This entry documents a search among 11 crystals that contain molybdenum for a density of 7.4 g/cm³ (tolerance 0.4 g/cm³), evaluating candidates individually with PBEsol in the unnamed plane-wave code.

Listed below is the mean atomic mass of each candidate, which is known beforehand.

| candidate | mean atomic mass (u) |
|---|---|
| CoNiMoSi6 (Imm2) | 42.5 |
| TaMo3 (Fm-3m) | 117.2 |
| WMoB8 (Pmmn) | 36.6 |
| Hf2Ti3MoN6 (Cm) | 56.7 |
| IrMo (Pmma) | 144.1 |
| TaWMo2 (Cmm2) | 139.2 |
| WMoSi2C4 (P3m1) | 48.0 |
| Al8Mo3 (C2/m) | 45.8 |
| TiNbRuMo (F-43m) | 84.4 |
| ZrNbMo2 (P2/m) | 94.0 |
| CoMo2 (I4/mcm) | 83.6 |

In earlier results for crystals that contain molybdenum, the density was mostly higher when the mean atomic mass was higher. This tendency is used to select among the candidates.

The search starts with CoMo2, which gives 10.2 g/cm³. To bring the result down, a crystal with a lower mean atomic mass is chosen, namely Hf2Ti3MoN6 at 56.7 u, and it yields 9.3 g/cm³. The value is above the target. Next comes a crystal with a lower mean atomic mass: WMoB8, at 36.6 u. Its result is 7.2 g/cm³. This value lies within the tolerance, which identifies the crystal sought. The search stops after three runs.